We seek the biaxial strain in the (0001) plane at which Mo6PbS8 (R-3) has an in-plane stress of 3.6 GPa, to within 0.4 GPa, and determine it with PBEsol calculations in VASP. For this question the available settings are -3, -1.5, +1.5 and +3 %, and the answer must be drawn from among them.

The first run, at −1.5 %, gives −2.2 GPa. It helps here to recall that more stretching needs more tensile stress. The value obtained so far is too low, so the next run uses +3 %, on the side this indicates, and yields 3.4 GPa. The target of 3.6 GPa is thus met within the tolerance, and the search ends.